The aim is to identify, from 9 crystals of space group P3m1, a crystal whose longitudinal speed of sound equals 4.405 km/s with a tolerance of 0.100 km/s. Candidates are calculated one after another with SevenNet-l3i5 in SevenNet. The mean nearest-neighbour distance of each candidate, known from earlier calculations, is listed below.

```json
[
  {"candidate": "SiSn", "mean nearest-neighbour distance (Å)": 2.575},
  {"candidate": "GaInN2", "mean nearest-neighbour distance (Å)": 2.018},
  {"candidate": "HfTiCN", "mean nearest-neighbour distance (Å)": 2.218},
  {"candidate": "GaIn2Te2Se", "mean nearest-neighbour distance (Å)": 2.992},
  {"candidate": "TiWC", "mean nearest-neighbour distance (Å)": 2.110},
  {"candidate": "GaCuSO", "mean nearest-neighbour distance (Å)": 2.123},
  {"candidate": "Ta2VCN2", "mean nearest-neighbour distance (Å)": 2.166},
  {"candidate": "HfSiC2", "mean nearest-neighbour distance (Å)": 1.986},
  {"candidate": "InCuAu2", "mean nearest-neighbour distance (Å)": 2.767}
]
```

Among crystals of space group P3m1, previous calculations show that a larger mean nearest-neighbour distance generally accompanies a lower longitudinal speed of sound. The selection is informed by this correlation.

1. InCuAu2 is calculated first and gives 2.821 km/s.
2. With the value too low, a smaller mean nearest-neighbour distance is sought, and HfTiCN (2.218 Å) is selected. It returns 6.650 km/s.
3. A straight line through the last two results places the target at a mean nearest-neighbour distance of about 2.540 Å. Of the remaining candidates, SiSn (2.575 Å) comes closest and gives 4.408 km/s.

This crystal thus satisfies the target, and the search ends after three runs in total.